The aim is to find the biaxial strain in the (001) plane at which the volume per atom of InN (zinc blende) reaches 16.039 Å³, within 0.020 Å³. Calculations with PBE in CP2K are used to answer this. Runs can be performed at -2.4, -1.6, -0.8 and 0 %, and at no settings in between.

The first run, at -0.8 %, gives 16.244 Å³.

At this point the result is too high. It is known that stretching a crystal usually gives it more volume. This points the search toward -2.4 %, where the value is 16.030 Å³.

This meets the target of 16.039 Å³ within the tolerance, so the search stops after two runs.